Exercise: at which biaxial strain in the (0001) plane does the mean nearest-neighbour distance of ZrHfAl4C5 (R3m) reach 2.0887 Å, within 0.0010 Å? Calculations with PBEsol in VASP 6.6.1 answer this. Runs are possible only at 0, +1, +2 and +3 %.

The first run, at +3 %, gives 2.1064 Å. With the value too high and given that stretching a crystal usually moves its atoms apart, the search moves to +2 %. Result: 2.0976 Å. Drawing a straight line through the last two points puts the target near +1.0 %. We run the nearest setting, +1 %, and get 2.0887 Å. This lies within the tolerance, so the search ends after three runs.